Here's the question. At what biaxial strain in the (0001) plane does the mean nearest-neighbour distance of Cd3SeS2 (P3m1) reach 2.5716 Å, within 0.0010 Å? We answer it with PBE calculations in VASP. Runs are possible at -3, -2, -1 and 0 %. That's the full list.

At -3 %, the result is 2.5638 Å. That's our starting point. So far the value is too low. We know that stretching a crystal usually moves its atoms apart. So the next setting is -2 %. It gives 2.5722 Å.

That is within the tolerance. We stop here. Interpolated between the runs, the setting for exactly 2.5716 Å is about -2.07 %.